The task is to find, among 13 crystals of space group I-4m2 that contain oxygen, a crystal with a minimum optical phonon frequency of 109.64 cm⁻¹, to within 3.00 cm⁻¹, calculating one candidate at a time with SevenNet-l3i5 in SevenNet 0.13.0.

Each candidate's bulk modulus is already known from earlier calculations, and the table below lists them:

```
candidate,bulk modulus (GPa)
Li2LuInO4,93.68
LaTaGe2O8,162.12
YTaSi2O8,206.48
Zr2TiSiO8,194.95
HfSi2SnO8,201.09
NbAlO4,170.31
HfNbO4,174.94
LaTa2CuO7,113.85
ZrSi2SnO8,194.35
LuNbSiGeO8,204.51
ScTaO4,173.35
LaNbSi2O8,165.12
TiSi2SnO8,216.55
```

We lean on earlier results for crystals of space group I-4m2 that contain oxygen here, which show that those with a higher bulk modulus mostly also have a higher minimum optical phonon frequency.

Our first pick is HfSi2SnO8. It comes out at 132.62 cm⁻¹. We're above the target, so we pick ScTaO4, whose bulk modulus of 173.35 GPa is lower. That gives 108.51 cm⁻¹. So this is the crystal we were looking for.